**Targeting a given mean nearest-neighbour distance within crystals that contain calcium**

Target: a mean nearest-neighbour distance of 2.2417 Å within 0.0200 Å, among 9 crystals that contain calcium. Each candidate was calculated individually with SevenNet-0 using SevenNet. For all candidates, the mean atomic mass is already known and is given in the following table.

| candidate | mean atomic mass (u) |
|---|---|
| BaCaTiSnO6 (I-4) | 44 |
| SrCaTi2O6 (Imm2) | 32 |
| CaZrNi2Sb2 (R3m) | 82 |
| CaZrO3 (cubic perovskite) | 36 |
| RbCaF3 (cubic perovskite) | 37 |
| SrCaCr2Bi4 (P4mm) | 133 |
| Ca6HfO8 (Fm-3m) | 36 |
| CaTiS3 (P4mm) | 37 |
| CaHf2PbO6 (P4/mmm) | 70 |

For crystals that contain calcium, earlier results indicate that the mean nearest-neighbour distance tends to be larger when the mean atomic mass is higher. This was used to select the next candidate. The search starts with BaCaTiSnO6, which gives 2.1276 Å. To raise the result, a candidate with a higher mean atomic mass was selected: CaHf2PbO6, with 70 u. It gives 2.2223 Å. The result matches the target of 2.2417 Å within the tolerance, so this is the crystal sought.